# Finding the shear strain between [001] and [110] at which Ba2ZrTiO6 (P4/mmm) reaches a target mean nearest-neighbour distance

Which shear strain between [001] and [110] gives Ba2ZrTiO6 (P4/mmm) a mean nearest-neighbour distance of 2.205 Å? We accept results within 0.001 Å. The calculations use MACE with MACE-MPA-0. The choice is limited to 0, +1.5, +3 and +4.5 %. A run at a setting in between is not possible.

The first setting is +3 %. It gives 2.202 Å. The value is too low. We do not yet know the direction, so a second run is made at +1.5 %. The result is 2.207 Å. There is no setting between +1.5 % and +3 %. The target, 2.205 Å, falls between their results, but neither is close enough. The best we can do is +1.5 %, which gives 2.207 Å. If the value changed linearly between the two, it would reach the target at about +2.1 %.